The pressure required for a chosen lattice parameter a in CsSnI2Cl (P4/mmm)

Our task is to locate the pressure that brings the lattice parameter a of CsSnI2Cl (P4/mmm) to 6.1450 Å, within 0.0200 Å, by means of PBE calculations in VASP 6.6.1. Only the settings 0, 1, 2 and 4 GPa may be used for runs. Intermediate values are not accessible.

The first run, at 4 GPa, gives 6.0094 Å. We know from physics that pressure usually shortens the lattice parameters. With the present value too low, the appropriate next setting is 1 GPa, and the calculation there gives 6.2416 Å.

From a linear estimate based on the last two runs, the target should be reached at about 2.2 GPa. The run at 2 GPa, the nearest possible setting, gives 6.1510 Å. This agrees with the target within the tolerance, and the search concludes.